### Finding the biaxial strain in the (100) plane that gives ZnSnO3 (C2/m) a chosen density

For ZnSnO3 (C2/m), we search for the biaxial strain in the (100) plane that brings the density to 6.401 g/cm³, accepting any result within 0.006 g/cm³. All runs use rigid-ion Morse in LAMMPS. Runs are available at -0.8, 0, +0.8 and +1.6 % and at no other settings.

At +1.6 %, the starting point, the calculation yields 6.276 g/cm³. The value obtained so far is too low. Since stretching a crystal usually lowers its density, the next run uses +0.8 %, which gives 6.317 g/cm³. The linear estimate from the last two runs is about -0.84 %. The nearest setting we can use is -0.8 %, and it gives 6.401 g/cm³. The result is close enough to the target of 6.401 g/cm³, and no further runs are needed.